## Target bulk modulus among crystals of space group R-3m

This page records a search among 10 crystals of space group R-3m for a bulk modulus of 124 GPa, within 6 GPa. Each candidate is calculated in turn with PET-OMat-S in UPET. From earlier calculations, the following values of volume per atom are available for the candidates:

| candidate | volume per atom (Å³) |
|---|---|
| Sn5Te3Se2 | 30.714 |
| Al3GaH12 | 11.929 |
| La2Al3Ru | 20.962 |
| Cr3Al4C6 | 10.188 |
| La2BiSb | 36.032 |
| NiCu4 | 11.526 |
| Zr5Al2C3 | 16.567 |
| Cu2SO | 11.763 |
| Al3Co2 | 13.116 |
| Nb2Mo3 | 16.699 |

Among crystals of space group R-3m, a larger volume per atom has mostly been found together with a lower bulk modulus in earlier results. The choice of the next candidate was guided by this. A first calculation for La2BiSb yields 48 GPa. The value lies below the target, and a candidate with a smaller volume per atom is taken: La2Al3Ru (20.962 Å³), which gives 76 GPa. Since the value is too low, a smaller volume per atom is looked for. Al3Co2 (13.116 Å³) is chosen and gives 126 GPa. The target of 124 GPa is met within the tolerance, so this crystal is the one that was looked for.